In this protocol the density of 14 crystals that contain titanium is calculated one crystal after the other with SevenNet-0 in SevenNet 0.13.0 until one of them reaches 4.1 g/cm³ within 0.2 g/cm³. For every candidate the mean atomic mass is known in advance, and it is given in the table below.

```
candidate              mean atomic mass (u)
Ti2NbC3 (P-3m1)                        37.4
TiPtSiGe (Pm)                          85.9
TiVCr2C2 (P4mm)                        37.8
ZrTi2NiSi4 (Pm)                        44.7
TiPtGe (half-Heusler)                 105.2
Hf2TiVSi4 (Pm)                         71.0
Ti2CuS4 (spinel)                       41.1
MgTi2O4 (I4/mmm)                       26.3
Sr2ZrTiO6 (P4/mcc)                     41.0
ZrTi2NbO8 (Imm2)                       34.0
Ti3SiO8 (Immm)                         25.0
Ti3MoSi8 (Amm2)                        38.7
TiTaNbAl9 (Cm)                         47.0
TiSi3C4 (P3m1)                         22.5
```

Earlier results for crystals that contain titanium show that those with a higher mean atomic mass mostly also have a higher density, and this guides the choice of the next candidate.

For TiPtSiGe, with which the search opens, the result is 8.7 g/cm³. The result is above the target, so we continue with MgTi2O4, a candidate with a lower mean atomic mass (26.3 u), and obtain 4.1 g/cm³. Since the value falls inside the tolerance, the search ends here with this crystal as the one sought.